The target is a mean nearest-neighbour distance of 2.8238 Å for PdPb2 (I4/mcm), within 0.0030 Å. To find the thickness of a film with (101) faces that gives it, runs with PBEsol in SIESTA were made. Only the following settings are available for the runs: 4.4, 6.7, 8.9 and 11.1 Å.

The search begins at 4.4 Å, which gives 2.8005 Å. Because the opening run already used the outermost setting and came out too low, the search could move in one direction only. The next run used 6.7 Å, with the result 2.8220 Å. The target of 2.8238 Å is met within the tolerance, and no further runs are needed.